### Which strain along [1-100] under uniaxial stress gives InP (wurtzite) the wanted uniaxial stress

We searched for the strain along [1-100] under uniaxial stress that gave InP (wurtzite) a uniaxial stress of 1.206 GPa, within 0.100 GPa. The calculations used Vashishta in LAMMPS 22 Jul 2025. The answer had to come from runs at -1.6, -0.8, +0.8 and +1.6 %. Those were the only settings allowed.

First we tried -0.8 %. That gave -0.644 GPa.

We had a value that was too low. The physics was clear: more stretching needs more tensile stress. So +0.8 % came next. Its result was 0.649 GPa.

We drew a straight line through the last two results. It hit the target near +1.49 %. We ran the closest setting, +1.6 %, and got 1.259 GPa.

This lay within the tolerance of the target, so we stopped.